## Selecting among films with (11-20) faces that contain sulfur by surface energy

Among 13 films with (11-20) faces that contain sulfur, one is sought whose surface energy is 1.2 J/m², within 0.1 J/m². Each candidate is calculated in turn, using PET-MAD-S 1.6+D3(BJ) in UPET 0.3.1.

Earlier calculations give the mean nearest-neighbour distance for every candidate. They are listed below.

| candidate | crystal structure | film | mean nearest-neighbour distance (Å) |
|---|---|---|---|
| NaS(11-20) | P6_3/mmc | 8.9 Å | 2.45 |
| ZnCd2SeS2(11-20) | P3m1 | 6.2 Å | 2.40 |
| CdHgTeS(11-20) | P3m1 | 8.9 Å | 2.56 |
| Zn2Cd3Te3S2(11-20) | R3m | 8.5 Å | 2.52 |
| ZnGaPS(11-20) | R3m | 5.7 Å | 2.29 |
| MgZn4SeS4(11-20) | R3m | 5.9 Å | 2.30 |
| Ga2S3(11-20) | R-3c | 12.4 Å | 2.26 |
| Cd2SeS(11-20) | P3m1 | 4.3 Å | 2.49 |
| Sr2SO(11-20) | R-3m | 7.9 Å | 2.50 |
| Al2CS(11-20) | P3m1 | 3.4 Å | 1.95 |
| Zn2Cd3Se2S3(11-20) | R3m | 8.1 Å | 2.40 |
| In2CS(11-20) | P3m1 | 7.6 Å | 2.24 |
| KBiS2(11-20) | R-3m | 12.3 Å | 2.74 |

Earlier results for films with (11-20) faces that contain sulfur show that those with a larger mean nearest-neighbour distance mostly have a lower surface energy. This guides the choice. The search starts with Zn2Cd3Se2S3(11-20). It gives 0.5 J/m². This falls short of the target. The next crystal, Al2CS(11-20), has a smaller mean nearest-neighbour distance of 1.95 Å. Its result is 1.2 J/m². So this crystal meets the target of 1.2 J/m². The search stops.